Effect of strain along [111] under uniaxial stress on the mean nearest-neighbour distance of Na2WO4 (spinel), with a target value in view

Question: what strain along [111] under uniaxial stress gives Na2WO4 (spinel) a mean nearest-neighbour distance of 1.9871 Å, within 0.0008 Å? The runs below use CHGNet 0.3.0 as implemented in the chgnet package. Available settings: -4.5, -3, -1.5 and 0 %. Calculations at other settings are not possible.

My first run is at 0 %. It gives 1.9979 Å. The value so far is too high. Since stretching a crystal usually moves its atoms apart, I moved to -1.5 %, which gives 1.9920 Å. Fitting a straight line to the last two runs, I expect the target near -2.7 %. The run at -3 %, the nearest option, gives 1.9867 Å. It matches the target of 1.9871 Å within the tolerance. Search complete.